Calculations with SevenNet-l3i5, performed in SevenNet 0.13.0, are used to locate the pressure at which CuSn (NiAs type) has a mean nearest-neighbour distance of 2.5766 Å, within 0.0030 Å. Within this study, a crystal can be computed at 0, 2, 4 and 6 GPa only.

Starting at 0 GPa gives a value of 2.6317 Å. It is well established that pressure usually brings the atoms closer together. As the current result was too high, the setting 4 GPa was the sensible next choice, and it returned 2.5916 Å.

A linear estimate from the two most recent results points to roughly 5.5 GPa. The closest setting that can be used is 6 GPa, and it yields 2.5751 Å. The value is acceptably close to 2.5766 Å, and no further runs are required.